We search 10 crystals of the NiAs type for a minimum direct gap of 5.9 eV, within 0.2 eV, calculating one candidate after another with r2SCAN in VASP 6.6.1.

Here is the volume per atom of each candidate, as found in earlier calculations.

| candidate | volume per atom (Å³) |
|---|---|
| MgSe | 20.454 |
| CdSe | 23.349 |
| MgS | 17.585 |
| AlN | 8.388 |
| MgO | 9.361 |
| ZnS | 16.410 |
| MgTe | 26.256 |
| PbTe | 35.451 |
| BeSe | 14.832 |
| CaTe | 32.941 |

For crystals of the NiAs type, earlier results point to a pattern: when the volume per atom is larger, the minimum direct gap is mostly smaller. We choose candidates with that in mind.

Starting with CdSe, we get 0.5 eV.

Since that is too low, we choose AlN, with a smaller volume per atom of 8.388 Å³, and obtain 6.0 eV.

So this crystal is the one we were looking for.